### Pressure as a control on the volume per atom of Cd4Te3Se (R3m)

We want the volume per atom of Cd4Te3Se (R3m) at 32.9 Å³, within 0.2 Å³. Calculations with PBE in VASP tell us which pressure achieves this. We restrict the search to 0, 2, 4 and 6 GPa, since these are the only settings at which a run is possible.

We begin at 0 GPa, which gives 34.6 Å³. So far the result is too high. We know that pressure lowers the volume per atom. This points us to 2 GPa, and the run there gives 33.0 Å³. We are now within the tolerance, so no further run is needed. The search takes two runs in total.